The biaxial strain in the (111) plane that gives BP (zinc blende) a chosen volume per atom

The task is to find a biaxial strain in the (111) plane for BP (zinc blende). At that biaxial strain in the (111) plane, the volume per atom should be 10.43 Å³, within 0.04 Å³. Calculations with PBEsol+D3(BJ) in VASP answer this. The settings at which a calculation may be performed are restricted to -4.5, -3, -1.5 and 0 %.

Start at -1.5 %. The result is 11.01 Å³. So far the result was too high. It is known that stretching a crystal usually gives it more volume. That pointed to -4.5 % as the next setting. The run gave 10.42 Å³. The search ends at -4.5 %. The value there is 10.42 Å³, which meets the target.